The search covers 17 crystals of space group P3m1. The goal is a minimum direct gap of 0.41 eV within 0.05 eV, calculated for each candidate in turn with PBE in GPAW. Before these calculations, another method, rev-vdW-DF2, relaxed the structures. Here is the known mean atomic mass of each candidate.

| candidate | mean atomic mass (u) |
|---|---|
| Ge2SbAsTe5 | 108.88 |
| WMoTe3S | 115.77 |
| ScGe2SbSe5 | 78.54 |
| Mo2Te3Se | 108.95 |
| ZnPbS2 | 84.17 |
| W4Te7Se | 142.29 |
| HgPbS2 | 117.98 |
| YGeSb3Te7 | 118.33 |
| PbSnS2 | 97.51 |
| W3MoTe3Se5 | 118.76 |
| B2SeC | 28.15 |
| Zr3Se5S | 77.84 |
| W2Mo2Te7Se | 127.65 |
| GeBiSb3Te7 | 128.34 |
| Zr3Hf2Se3S7 | 72.80 |
| W2Te3Se | 138.24 |
| WMo3Te5Se3 | 112.22 |

Among crystals of space group P3m1, those with a higher mean atomic mass mostly have a smaller minimum direct gap in earlier results, and this guides our choice.

The search begins with WMo3Te5Se3. The calculation yields a minimum direct gap of 0.59 eV.

Too high, so you choose W3MoTe3Se5, whose mean atomic mass is higher at 118.76 u. The calculation gives 0.16 eV.

That is too low, so the next candidate has a lower mean atomic mass: WMoTe3S, with 115.77 u. It gives 0.77 eV.

That is too high, so the next candidate has a higher mean atomic mass: YGeSb3Te7, with 118.33 u. It gives 0.44 eV.

That matches the target of 0.41 eV, and the search ends after four runs.